The task is to find the biaxial strain in the (001) plane that puts the effective electron mass of Ag2GePbTe4 (Ama2) at 0.87 mₑ, with a tolerance of 0.02 mₑ. We calculate with r2SCAN, using VASP. The available settings are -2.4, -1.6, -0.8 and 0 %. There are no runs at any other setting.

First run, at 0 %: 0.73 mₑ. We started at one end of the settings and landed too low. So the search continues on the only side left, with -1.6 %, giving 0.84 mₑ. A straight line through the last two runs reaches the target at about -2.04 %. The nearest available setting is -2.4 %, which gives 0.92 mₑ. -2.4 % and -1.6 % are neighbouring settings, and the target of 0.87 mₑ lies between their results. Neither result is within the tolerance, so no setting qualifies. The closest is -1.6 %, at 0.84 mₑ. A straight line between the two results reaches 0.87 mₑ at about -1.90 %.

The table below repeats each run from the text above, in chronological order.

| strain (%) | electron mass (mₑ) |
|---|---|
| 0 | 0.73 |
| -1.6 | 0.84 |
| -2.4 | 0.92 |